Among 12 crystals that contain tin, we look for one with a Debye temperature of 299.82 K, within 20.00 K. We calculate candidates one by one with MACE-MPA-0 in MACE 0.3.16.

We already know the mean atomic mass of every candidate, as the table shows.

| candidate | structure | mean atomic mass (u) |
|---|---|---|
| CePdSn | half-Heusler | 121.75 |
| KLaSn2O6 | P4/mmm | 51.14 |
| ZnSnSe2 | R-3m | 85.51 |
| Al2SnO5 | Cmcm | 31.58 |
| Si2GeSnO8 | Cmmm | 31.29 |
| Hf2TiSnO8 | P2 | 54.30 |
| Co4GeSn | P-6m2 | 71.18 |
| Os4GeSn3 | R3 | 148.71 |
| Si3Sn | R-3m | 50.74 |
| Nb8Sn | I4/mmm | 95.77 |
| Sn4PbSe5 | I4/mmm | 107.69 |
| Be2SiSnP4 | I-4 | 36.09 |

Earlier results on crystals that contain tin point to a trend: where the mean atomic mass is higher, the Debye temperature is mostly lower. This trend guides the choice. First we calculate Si3Sn, which gives a Debye temperature of 340.64 K. That is too high, so we turn to a crystal with a higher mean atomic mass: KLaSn2O6, with 51.14 u. It gives 504.03 K. Against the rule of thumb, KLaSn2O6 leaves us further from the target, which shows the limits of the mean atomic mass as a guide. Since the value lies above the target, we move to a higher mean atomic mass and take Nb8Sn, at 95.77 u. It yields 259.47 K. Joining the last two results with a straight line, we expect the target near a mean atomic mass of 88.41 u. The nearest candidate left is ZnSnSe2, with 85.51 u. It yields 197.45 K. Contrary to the rule of thumb, ZnSnSe2 takes us further from the target. Clearly, the mean atomic mass is not all that counts. We need a higher value, so we choose Co4GeSn, with a lower mean atomic mass of 71.18 u. Its result is 299.97 K. This is the crystal we are looking for, so the search stops here.